Sought: the biaxial strain in the (0001) plane that gives Zr2SN2 (P-3m1) a minimum direct gap of 2.09 eV ± 0.02 eV. Method: r2SCAN. Program: VASP 6.6.1. Calculations are available only at -1.5, 0, +1.5 and +3 %.

The search begins at 0 % with a result of 1.96 eV. The result lies below the target. To find out which way the value moves, a run at -1.5 % is made, giving 2.08 eV. This satisfies the tolerance for the target value 2.09 eV, and the search ends after two runs.